The band gap of 10 crystals of space group P3m1 is calculated one candidate at a time, with mBJ in VASP, until one comes within 0.1 eV of 0.4 eV. These calculations used structures relaxed in advance with PBEsol.

The mean atomic mass of each candidate is already known and is listed below.

| candidate | mean atomic mass (u) |
|---|---|
| Cd2HgTe3 | 134.70 |
| HfHgCO | 101.77 |
| AlGaInN3 | 42.26 |
| MgZnS2 | 38.45 |
| MgZn2S3 | 41.87 |
| MgZnCd2S4 | 55.34 |
| GaAlAs2 | 61.64 |
| Cd6SeS5 | 76.14 |
| SiGe5 | 65.21 |
| CdHg2Te3 | 149.40 |

Among crystals of space group P3m1, earlier calculations indicate that those with a higher mean atomic mass generally have a smaller band gap, and the selection was made on this basis.

The search begins with HfHgCO, which gives 1.3 eV.

The result lies above the target, so Cd2HgTe3, whose mean atomic mass is higher at 134.70 u, is calculated next. It yields 0.9 eV.

Since the result is too high, CdHg2Te3 is chosen next for its higher mean atomic mass of 149.40 u. Its calculated value is 0.4 eV.

As the result lies within the tolerance, the search ended with this crystal.